A target formation energy among crystals that contain hafnium

The question is which of 10 crystals that contain hafnium has a formation energy of -0.583 eV/atom, to within 0.100 eV/atom. Candidates are calculated one after the other with PBE in CP2K.

The table below lists the candidates together with their mean atomic mass, which is already known.

```
candidate,structure,mean atomic mass (u)
Hf3TiO8,Amm2,59.28
HfTaNb2Si4,Pmmm,82.20
KLaHf2O6,Amm2,63.10
Hf3Nb3SnSb,R3,131.83
HfMo3N4,P4/mmm,65.30
HfTiO4,C2/m,48.39
ZrHfSiN4,I2_12_12_1,50.55
Cs2HfWCl6,P-3m1,84.09
ZrHfTiGeO8,P2,43.18
HfIn3N4,Pm-3m,72.37
```

Earlier work on crystals that contain hafnium links the mean atomic mass to the formation energy. Where the mean atomic mass is higher, the formation energy is mostly higher as well. This guides the selection.

The first candidate is HfTaNb2Si4. Its formation energy comes out as -0.349 eV/atom. This result is too high. A crystal with a lower mean atomic mass is taken next. This is HfIn3N4, with a mean atomic mass of 72.37 u, and it gives -0.112 eV/atom. The rule of thumb fails for HfIn3N4, whose result lies further from the target. Other factors besides the mean atomic mass must play a role. The search proceeds. Since the result is too high, a candidate with a lower mean atomic mass is chosen. KLaHf2O6 has a mean atomic mass of 63.10 u and gives -3.330 eV/atom. A linear estimate from the last two results places the target near a mean atomic mass of 71.01 u. The closest remaining candidate is HfMo3N4, at 65.30 u. Its result is -0.539 eV/atom. With this result the sought crystal is found. The search is complete.